The question here is which of 14 crystals that contain ruthenium has a formation energy of −0.3790 eV/atom to within 0.0800 eV/atom. We calculate the formation energy candidate by candidate with PBE, using Quantum ESPRESSO.

We start from the mean atomic mass, known in advance for all candidates:

```json
[
  {"candidate": "RuSi2 (P6/mmm)", "mean atomic mass (u)": 52},
  {"candidate": "RbRu2Ge2 (Fddd)", "mean atomic mass (u)": 87},
  {"candidate": "BaSrRu2O6 (Fm-3m)", "mean atomic mass (u)": 52},
  {"candidate": "NbCoRuMo (Pmmm)", "mean atomic mass (u)": 87},
  {"candidate": "ZrCrRu2 (P4/mmm)", "mean atomic mass (u)": 86},
  {"candidate": "CdAu2Ru2Ge (P-6m2)", "mean atomic mass (u)": 130},
  {"candidate": "CoPtRu2Si8 (R-3m)", "mean atomic mass (u)": 57},
  {"candidate": "CaRuO3 (I4/mcm)", "mean atomic mass (u)": 38},
  {"candidate": "NiRu (R-3m)", "mean atomic mass (u)": 80},
  {"candidate": "LaRuBi2O6 (R3)", "mean atomic mass (u)": 75},
  {"candidate": "Co2Ru (CdI2 type)", "mean atomic mass (u)": 73},
  {"candidate": "La2AlRuO6 (C2/m)", "mean atomic mass (u)": 50},
  {"candidate": "Al2CoPtRu2 (P4mm)", "mean atomic mass (u)": 85},
  {"candidate": "CoRu (Cmme)", "mean atomic mass (u)": 80}
]
```

We are guided by earlier results for crystals that contain ruthenium, in which a higher mean atomic mass mostly came with a higher formation energy. For LaRuBi2O6, the first candidate, we obtain −1.5036 eV/atom. This is too low, so we turn to a crystal with a higher mean atomic mass: RbRu2Ge2, whose mean atomic mass is 87 u. It gives −0.0330 eV/atom. A linear estimate from the two latest results points to a mean atomic mass around 84 u, and Al2CoPtRu2 (85 u) is the nearest candidate still left. It gives −0.3762 eV/atom. The result falls within the tolerance, so this is the crystal the search was after.